Determination of the biaxial strain in the (11-20) plane at which Se (P3_221) attains a target minimum direct gap

The biaxial strain in the (11-20) plane at which the minimum direct gap of Se (P3_221) reaches 0.22 eV, within 0.01 eV, was sought by calculations at the PBE+D3(BJ) level with VASP. Only the settings 0, +1.2, +2.4 and +3.6 % can be used for the runs.

Initially, 0 % was used, and 0.50 eV was obtained. A value above the target was obtained in the first run, which used a setting at one end of the range. The search is therefore continued on the one remaining side, with +1.2 %. The result is 0.40 eV. According to a straight line through the last two runs, the target lies at about +3.4 %. The closest setting available, +3.6 %, gave 0.22 eV. The target of 0.22 eV is thus met within the tolerance, and the search is ended after three runs.